The question is at which biaxial strain in the (0001) plane the band gap of Zn3TeO6 (R3) reaches 1.192 eV, within 0.001 eV. Calculations with PBE+D3(BJ) in CP2K answer it. The geometries come from a prior relaxation with PBEsol. Runs are possible only at the following settings: -3.6, -2.4, -1.2 and 0 %.

At 0 %, the first run gives 1.108 eV.

Step one took the extreme setting. The value came out too low. This leaves settings on a single side. -1.2 % is chosen next. The result is 1.154 eV.

A linear estimate from the last two runs gives about -2.2 %. The closest setting available is -2.4 %. The run there gives 1.189 eV.

The result moved toward the target but did not reach it. So the search continues to -3.6 %. It gives 1.192 eV.

This matches the target of 1.192 eV closely enough. The search ends.